The task: find among 14 crystals of space group P-43m one whose band gap is 3.377 eV, within 0.200 eV. I worked through the candidates one at a time with PBE in Elk 10.4.9. I used crystal structures that had already been relaxed with PBEsol. For every candidate, the mean atomic mass is already known:

| candidate | mean atomic mass (u) |
|---|---|
| AlGa3P4 | 45.0 |
| ScAl3N4 | 22.7 |
| GaAl3N4 | 25.8 |
| TaCu3Se4 | 85.9 |
| LiBF4 | 15.6 |
| LiGaF4 | 25.4 |
| Al4As3P | 45.5 |
| Cd4Te3S | 108.1 |
| Sc3AlN4 | 27.2 |
| Si5C3 | 22.1 |
| BaNa3LuSe4 | 77.5 |
| Ge7Sn | 78.4 |
| Cd4TeS3 | 84.2 |
| Ge7C | 65.1 |

To pick the next candidate, I leaned on a pattern seen in earlier results for crystals of space group P-43m: where the mean atomic mass is higher, the band gap is mostly smaller.

I started with LiGaF4, which gives 5.707 eV. The result is above the target, so I picked Al4As3P, whose mean atomic mass is higher at 45.5 u. It gives 1.352 eV. A straight line through the last two results puts the target at a mean atomic mass of about 36.2 u. Of the remaining candidates, AlGa3P4 comes nearest (45.0 u), and it gives 1.603 eV. Falling short of the target, I turned to a crystal with a lower mean atomic mass, GaAl3N4 at 25.8 u. It gives 3.437 eV. That value is what I was looking for, so the search ends with this crystal.